Target: a band gap of 2.18 eV for Ta2O5 (Cmmm), within 0.01 eV. Variable: shear strain between [100] and [010]. Method: PBEsol in the unnamed plane-wave code. The available settings are limited to 0, +1.8, +3.6 and +5.4 %.

First run, at +5.4 %: 2.30 eV.

Run one sat at the edge of the available settings and came out too high. With one side left to search, +1.8 % is next. Result: 2.18 eV. The target is 2.18 eV, and this result is within tolerance. The search ends after two runs.